### Determination of the thickness of a film with (110) faces that gives ZnS (zinc blende) a prescribed electron affinity

The question considered here is at which thickness of a film with (110) faces the electron affinity of ZnS (zinc blende) reaches 3.557 eV, to within 0.020 eV. It is answered by calculations with HSE06@PBE in GPAW 26.7.0. These calculations start from structures that had been relaxed with PBE. Calculations can be performed only at the following settings: 3.9, 7.7, 11.6 and 15.4 Å.

The first run, at 11.6 Å, gives 3.497 eV. Being too low, this value calls for a second run, since the direction of change cannot be inferred from one result. At 7.7 Å the value is 3.402 eV. Moving in the opposite direction, the next run is made at 15.4 Å. It gives 3.552 eV. This value lies within the tolerance, so no further runs are needed.